### Finding the pressure that gives H7C11N (P2_1/c) the right minimum direct gap

The question is which pressure gives H7C11N (P2_1/c) a minimum direct gap of 2.028 eV, within a tolerance of 0.020 eV. Each step is a calculation with optB86b-vdW, carried out in VASP 6.6.1. All values refer to crystal structures that were relaxed beforehand with HSE06+D3. Because runs can only be performed at 0, 1, 2 and 4 GPa, the question comes down to choosing among these settings.

Starting at 0 GPa, the calculation returns 2.186 eV. The search began at the edge of the range, where the result turned out too high. That narrowed the options to settings on one side only, and the following run, with 1 GPa, gives 2.120 eV. A straight line through the last two runs reaches the target at about 2.4 GPa. The nearest available setting is 2 GPa, which gives 2.068 eV. Heading the right way but not yet far enough, the search pushes on to 4 GPa, where the result is 1.991 eV. Settings 2 GPa and 4 GPa sit next to each other in the available range, and the target of 2.028 eV falls between their results. Neither is close enough to count, however. The best that can be offered is 4 GPa, which gives 1.991 eV, together with a linear estimate of about 3.0 GPa for where the target would be reached.